Matching a required maximum atomic spin moment within a set of crystals of space group Im-3

Calculations with PBE+U in VASP were run on one candidate at a time to find which of 8 crystals of space group Im-3 had a maximum atomic spin moment of 3.03 μB, within 0.10 μB.

Earlier calculations had already given volume per atom for every candidate. These values are listed below.

<table>
<tr><th>candidate</th><th>volume per atom (Å³)</th></tr>
<tr><td>EuFe4Sb12</td><td>23.0</td></tr>
<tr><td>LiMn3Fe4O12</td><td>10.4</td></tr>
<tr><td>YFe3Ni4O12</td><td>10.1</td></tr>
<tr><td>NaMn3Cr4O12</td><td>10.3</td></tr>
<tr><td>GdNi4As12</td><td>18.1</td></tr>
<tr><td>CaCr7O12</td><td>10.4</td></tr>
<tr><td>LiMn3Cr4O12</td><td>10.2</td></tr>
<tr><td>KMn3Cr4O12</td><td>10.4</td></tr>
</table>

Earlier results for crystals of space group Im-3 showed that those with a larger volume per atom mostly had a larger maximum atomic spin moment. This guided the choice of candidates.

EuFe4Sb12 was calculated first and gave 6.76 μB. The result was above the target, so the next candidate had a smaller volume per atom. This was CaCr7O12 (10.4 Å³), which gave 3.06 μB. Its result lay close enough to the target of 3.03 μB, so this was the crystal that was looked for.